Which of these 12 crystals of three elements has a formation energy of -2.25 eV/atom, within 0.05 eV/atom? We calculate the formation energy one candidate at a time with PBE in VASP. Here is the mean atomic mass of each candidate, which we already know:

| candidate | structure | mean atomic mass (u) |
|---|---|---|
| LiV2O4 | P2/m | 25 |
| Fe3Bi3S8 | R-3m | 75 |
| BaFe2P4 | Fddd | 53 |
| K3SbSe4 | R3c | 69 |
| ZrFe6Sn6 | P6/mmm | 88 |
| Ga2AsP | P2_1/m | 61 |
| HfNbN2 | P-6 | 75 |
| GaInP2 | P-4m2 | 62 |
| ZrNbSi | P3m1 | 71 |
| Ni3Au3Sn2 | Pm | 126 |
| VWSi4 | Amm2 | 58 |
| MnNi9Si2 | P4/mmm | 53 |

In earlier results for crystals of three elements, those with a higher mean atomic mass have tended to show a higher formation energy, and we use that to choose the next candidate.

The search opens with GaInP2. Its formation energy is -0.30 eV/atom. To bring the value down to the target, we chose a crystal with a lower mean atomic mass, namely LiV2O4 at 25 u. The result is -2.28 eV/atom. This crystal meets the target of -2.25 eV/atom, which completes the search.